### A target maximum zone-centre phonon frequency without LO shift among crystals that contain sulfur

Which of 11 crystals that contain sulfur has a maximum zone-centre phonon frequency without LO shift of 271.00 cm⁻¹, within 20.00 cm⁻¹? Candidates are calculated one at a time with r2SCAN+rVV10 in the unnamed plane-wave code. Earlier calculations already give the mean nearest-neighbour distance of every candidate, listed below.

```
candidate  structure  mean nearest-neighbour distance (Å)
Pt2TeSeS2       P3m1                                 2.52
Ge2SeS          R-3m                                 2.72
ZrMoS4         P-6m2                                 2.49
Ga2CuS4        P-3m1                                 2.27
ScInSiS         P3m1                                 2.56
SiGeS4         P-4m2                                 2.19
Bi2Te2S         R-3m                                 3.02
ScInCS          P3m1                                 2.21
Sn3TeSeS        P3m1                                 2.92
CrMoSO5           Pm                                 1.71
ScInGeS         P3m1                                 2.58
```

Previous data on crystals that contain sulfur link a larger mean nearest-neighbour distance to a lower maximum zone-centre phonon frequency without LO shift in most cases, and that steers which candidate comes next.

First candidate: Ga2CuS4, with a maximum zone-centre phonon frequency without LO shift of 444.70 cm⁻¹. With the value too high, Pt2TeSeS2 comes next for its larger mean nearest-neighbour distance of 2.52 Å, and it gives 278.08 cm⁻¹. Close enough to 271.00 cm⁻¹. This crystal is the one, found after two runs.